### The biaxial strain in the (0001) plane at which Zn2GeSnO6 (R3) reaches a target mean nearest-neighbour distance

At which biaxial strain in the (0001) plane does the mean nearest-neighbour distance of Zn2GeSnO6 (R3) reach 1.992 Å, within 0.001 Å? This is answered by calculations with PBE in VASP 6.6.1. Calculations are available only at the following settings: 0, +0.75, +1.5 and +2.25 %.

The first run, at 0 %, gives 1.974 Å. So far the result is too low. It is known that stretching a crystal usually moves its atoms apart. The search therefore continues with +1.5 %, and the calculation returns 1.986 Å.

The last two runs, joined by a straight line, point to roughly +2.25 %. The closest setting that can be used is +2.25 %, and it yields 1.992 Å. That is within the tolerance, and no further run is needed.